Finding the biaxial strain in the (001) plane that gives Ga6SbAsP4 (Pm) its desired volume per atom

At which biaxial strain in the (001) plane does the volume per atom of Ga6SbAsP4 (Pm) reach 21.364 Å³, within 0.060 Å³? Calculations with PBEsol in VASP are used to answer this question. Calculations are available only at the following settings: -3.6, -2.4, -1.2 and 0 %.

At 0 %, the starting point, the calculation returns 21.758 Å³.

It is well established that stretching a crystal usually gives it more volume. As the current result was too high, the setting -2.4 % was the sensible next choice, and it returned 20.965 Å³.

The two latest results, joined by a straight line, suggest about -1.2 %. At -1.2 %, the closest available value, the calculation gives 21.360 Å³.

The search is complete after three runs: at -1.2 % the value is 21.360 Å³, within the tolerance.